## Finding the strain along [010] under uniaxial stress at which KHf2BiO6 (Pmm2) reaches a target minimum direct gap

Here the task is to find which strain along [010] under uniaxial stress gives KHf2BiO6 (Pmm2) a minimum direct gap of 3.13 eV, within 0.01 eV, and PBE calculations in VASP 6.6.1 do the work. We're limited here, because the only settings available for a run are -3, -1.5, 0, +1.5 and +3 %.

First we try 0 %. That gives 3.25 eV. That's above the target. Since one run can't tell us the direction, we add a run at +1.5 %, which gives 3.19 eV.

Following a straight line through the last two results lands us near +3.0 %. Running at the closest setting, +3 %, we get 3.13 eV. This lands close enough to 3.13 eV, so we are done after three runs.